Which of 10 crystals that contain manganese has a formation energy of −1.08 eV/atom, within 0.07 eV/atom? To answer this, the formation energy was calculated for one candidate at a time with PBEsol in VASP.

The table that follows gives the mean atomic mass of each candidate, known in advance.

| candidate | structure | mean atomic mass (u) |
|---|---|---|
| Li2MnCl4 | Cmmm | 30.1 |
| MnCoP4 | P2/m | 39.6 |
| MnHg2Pb2 | Fmmm | 174.1 |
| GdMn2 | cubic Laves | 89.0 |
| Mn3FeSi4 | R3 | 41.6 |
| ZrMnO3 | R3c | 38.8 |
| SrMnCO2 | P4/mmm | 37.3 |
| Mn3Fe13 | P4/mmm | 55.7 |
| Mn4FeCuO8 | F-43m | 33.4 |
| LiMn2NiSb2 | R3m | 69.8 |

The choice of candidates was guided by earlier results for crystals that contain manganese, in which those with a higher mean atomic mass mostly show a higher formation energy. First in line is MnHg2Pb2, yielding 0.22 eV/atom. Too high. A crystal with a lower mean atomic mass is chosen, GdMn2 (89.0 u), and gives 0.16 eV/atom. The value lies above the target. The search therefore moves to Li2MnCl4, whose mean atomic mass of 30.1 u is lower, and obtains −1.53 eV/atom. From a straight line through the two most recent results, the target corresponds to a mean atomic mass of roughly 45.8 u. The nearest remaining candidate, Mn3FeSi4 (41.6 u), gives −0.59 eV/atom. Joining the last two results by a straight line gives an estimated mean atomic mass of about 35.6 u, and SrMnCO2, with 37.3 u, is the closest candidate left. Its result is −1.05 eV/atom. Because this result lies within the tolerance, this crystal is the one sought, identified after five runs.